Search over share of Nb replaced by Ti for a given volume per atom of ZrNb3B8 (P6/mmm)

The runs below seek the share of Nb replaced by Ti at which ZrNb3B8 (P6/mmm) has a volume per atom of 9.02 Å³, within 0.03 Å³. All of them were carried out with PET-OMat-S in UPET. The settings available for runs are 0, 33.3, 66.7 and 100 %, and each run uses exactly one of them.

The initial run is made at 66.7 % and gives 9.21 Å³. Being too high, this first value calls for a second run to find the direction. At 33.3 % the result is 9.39 Å³.

The result moved in the wrong direction, so the next calculation is placed on the opposite side, at 100 %. It gives 9.04 Å³. As this lies within the tolerance of the target, the search ended at this point.